The aim is a band gap of 0.83 eV for ZnSnAs2 (I-42d), within 0.02 eV. The pressure required is searched for with r2SCANh in VASP 6.6.1. All calculations were performed on structures relaxed with PBE. Calculations are available for 0, 1.5, 3 and 6 GPa only.

The search is started at 0 GPa, which gives 0.58 eV.

Since the value at the extreme setting was already too low, the search is limited to the settings on one side. 3 GPa is tried next and gives 0.84 eV.

The target of 0.83 eV is met within the tolerance, and the search is stopped.